Among 15 films with (100) faces, we looked for a crystal with an ionisation energy of 5.69 eV, within 0.10 eV. Each candidate was calculated separately with PBEsol in the unnamed code. The mean nearest-neighbour distance of each candidate was already known from earlier calculations and is listed below.

| candidate | crystal structure | film | mean nearest-neighbour distance (Å) |
|---|---|---|---|
| In5As4P(100) | I-4 | 4.8 Å | 2.604 |
| KAuS(100) | Cmcm | 12.5 Å | 2.589 |
| MgZn2Te3(100) | Imm2 | 6.5 Å | 2.615 |
| ScTaO4(100) | Cmmm | 10.0 Å | 1.931 |
| BeAg2SnS4(100) | I-4 | 8.4 Å | 2.204 |
| LaBiTeO2(100) | I4mm | 4.0 Å | 2.343 |
| HfSnO4(100) | Cmmm | 10.2 Å | 2.019 |
| Zn3Hg3Te2Se4(100) | – | 11 Å, Te at the surface | 2.501 |
| Ga5AsP3N(100) | Imm2 | 7.5 Å | 2.221 |
| LaScO3(100) | Pnma | 8.6 Å | 2.106 |
| Sr3SiO(100) | Pnma | 3.5 Å | 2.554 |
| PbO2(100) | Pbcn | 5.1 Å | 2.054 |
| Ag2SiSe3(100) | Cmc2_1 | 18.0 Å | 2.367 |
| Y2O3(100) | C2/m | 11.3 Å | 2.211 |
| Sr2ZnAsP(100) | Cmc2_1 | 6.3 Å | 2.619 |

Earlier results for films with (100) faces showed that those with a larger mean nearest-neighbour distance mostly had a lower ionisation energy, and this guided the choice of candidates. The first candidate was KAuS(100), whose ionisation energy came out at 4.51 eV. That was too low, so a crystal with a smaller mean nearest-neighbour distance came next: Ag2SiSe3(100), whose mean nearest-neighbour distance was 2.367 Å. It gave 5.29 eV. A linear estimate from the last two results placed the target near a mean nearest-neighbour distance of 2.253 Å. The closest remaining candidate was Ga5AsP3N(100) (2.221 Å), which gave 4.95 eV. Ga5AsP3N(100) did not follow the rule of thumb, and its result ended further from the target. The mean nearest-neighbour distance therefore did not fully decide the outcome, and we carried on. With the result too low, we chose LaScO3(100), whose mean nearest-neighbour distance of 2.106 Å was smaller. Its calculation gave 5.72 eV. That result matched 5.69 eV within the tolerance, so the search stopped after four runs.